This study addressed the biaxial strain in the (0001) plane required for an in-plane stress of -0.70 GPa in Hg2AsF (P-6m2), within 0.10 GPa. The in-plane stress was calculated with PBE using GPAW 26.7.0. Only the settings -1.5, -0.75, +0.75 and +1.5 % were available for the calculations.

The first run, at +0.75 %, gave 0.69 GPa. It is known that more stretching needs more tensile stress. As the current value was too high, -1.5 % was tried next and yielded -1.63 GPa. A straight line through the last two runs reached the target at about -0.60 %. The nearest available setting, -0.75 %, gave -0.77 GPa. This value fell within the tolerance, so the search was concluded after three runs.